## Dependence of the strain normal to the plane of SnO2 (rutile) on biaxial strain in the (100) plane

The aim is to find the biaxial strain in the (100) plane at which the strain normal to the plane of SnO2 (rutile) reaches −2.2 %, within 0.4 %. This is determined with AM05 calculations in VASP 6.6.1. Runs are available at -3, -1.5, +1.5 and +3 % and at no intermediate or further settings.

The run at −3 % is the first and gives 3.9 %. It is known that a crystal that is stretched in a plane usually gets thinner across it. With the current value too high, this points to +1.5 % as the next setting. The run gave −2.0 %. Since this is close enough to −2.2 %, the search is complete.